At which share of In replaced by Ga does the volume per atom of AlIn3O6 (R3) reach 11.92 Å³, within 0.10 Å³? Calculations with MACE-MPA-0 in MACE 0.3.16 are used to answer this question. Calculations are available only at the following settings: 0, 33.3, 66.7 and 100 %.

At 66.7 %, the starting point, the calculation returns 10.40 Å³. This is too low, and a single run does not show which way to go, so a second run is made at 100 %. It gives 9.63 Å³.

The two latest results, joined by a straight line, suggest about 1 %. At 0 %, the closest available value, the calculation gives 11.90 Å³. That is close enough to the target of 11.92 Å³, so the search stops after three runs.